The aim is a crystal with a change in volume per atom of 2.2 %, within 0.2 %, chosen from 15 point defects in crystals that contain cobalt. Candidates are calculated one by one with LDA in the unnamed plane-wave code.

Earlier calculations give me the distance to the site's neighbours for each candidate, as follows.

```
candidate   crystal structure                                                               defect  mean distance to neighbours (Å)
CoNiCu2                  P4mm  Au-doped, −3.6% biaxial strain in the (001) plane, cell of 36 atoms                             2.52
Fe3CoB2                  Fmm2                    8.33% Mn, +1.6% biaxial strain in the (010) plane                             2.44
MnGaCo2               Heusler                                           Ge-doped, cell of 32 atoms                             2.39
CoNiGe2                Pmc2_1                                                               25% Li                             2.55
Sc4Co7Ge6               Im-3m                                                             8.33% Si                             2.33
Cr3Co3Ir2               P-6m2                                           Mo-doped, cell of 24 atoms                             2.56
FeCo2Pt                  C2/m                                                             5.56% Ni                             2.54
Co3Ni2Si10               C2/m                                           Mn-doped, cell of 30 atoms                             2.29
Co2B                   I4/mcm                                           Al-doped, cell of 24 atoms                             2.23
Co2Ni2Pd                 I4mm                                           Ag-doped, cell of 25 atoms                             2.59
CoPdIr2Si8               Cmmm                                           Fe-doped, cell of 24 atoms                             2.30
CoNi3Si8               P4/mmm                                           Fe-doped, cell of 48 atoms                             2.27
CaCo2O4                  Cmcm                                            H-doped, cell of 42 atoms                             2.02
GdCo3B2                P6/mmm                                                              8.33% C                             1.98
Y2Ga8Co                P4/mmm                                                             12.5% In                             2.98
```

Earlier results for point defects in crystals that contain cobalt show that those with a larger distance to the site's neighbours mostly have a larger change in volume per atom. I use this to guide my choice. The first candidate is Fe3CoB2 with 8.33% Mn. It gives 0.2 %. Too low, then. I move to Ag-doped Co2Ni2Pd, whose distance to the site's neighbours is larger at 2.59 Å, and get 2.2 %. This is close enough to the target of 2.2 %, so I stop here with this crystal after two runs.